Our question: at what biaxial strain in the (0001) plane does the volume per atom of MgCd2Te2Se (P3m1) reach 33.434 Å³, within 0.060 Å³? We answer it with PBE calculations in GPAW. Our choice is limited to -1, 0, +1 and +2 %. Any other setting is outside what we can compute.

Run one, at +2 %, gives 33.867 Å³. Physics tells us that stretching a crystal usually gives it more volume. The value is too high, so we step to +1 %. The result is 33.462 Å³. That is within the tolerance, so the search ends.